**Choosing the pressure for a target density in Al2CoRu (P4/mmm)**

This section looks for the pressure that brings the density of Al2CoRu (P4/mmm) to 7.44 g/cm³ within 0.01 g/cm³. Each run is a PBEsol calculation in VASP. Runs can only be done at the following settings: 0, 3, 6 and 9 GPa.

The first setting is 0 GPa, which gives 7.23 g/cm³.

A value that is too low has to be corrected, and because pressure raises the density, the correction means going to 6 GPa. That run gives 7.43 g/cm³.

This value is close enough to the target, and we stop after two runs.